Which of the crystals that contain iron has the wanted mean nearest-neighbour distance

Question: which of 11 crystals that contain iron has a mean nearest-neighbour distance of 2.64 Å, within 0.01 Å? The mean nearest-neighbour distance is calculated with AM05 in VASP, one candidate at a time.

The mean atomic mass of each candidate is already known:

| candidate | mean atomic mass (u) |
|---|---|
| FeNi (CsCl type) | 57 |
| FeCo3Ni3Pt (P4mm) | 75 |
| FePd (P4/mmm) | 81 |
| MnFe2CoPt2 (P4/mmm) | 103 |
| FeNiSb (half-Heusler) | 79 |
| FeNi5PdRe (P4/mmm) | 80 |
| Fe2CoSn (F-43m) | 72 |
| FeIr2Sn3 (Cmmm) | 133 |
| FePt (P4/mmm) | 125 |
| SrTiFe2O6 (R32) | 34 |
| FeRu (CsCl type) | 78 |

The choice uses a trend from earlier results for crystals that contain iron: where the mean atomic mass is higher, the mean nearest-neighbour distance is mostly larger.

FeCo3Ni3Pt is calculated first and gives 2.47 Å. The value falls short of the target, so the choice moves to a higher mean atomic mass. MnFe2CoPt2 (103 u) gives 2.54 Å. Since the value is too low, the next candidate has a higher mean atomic mass: FePt, with 125 u. Result: 2.64 Å. The search is over: this is the crystal sought. Total: three runs.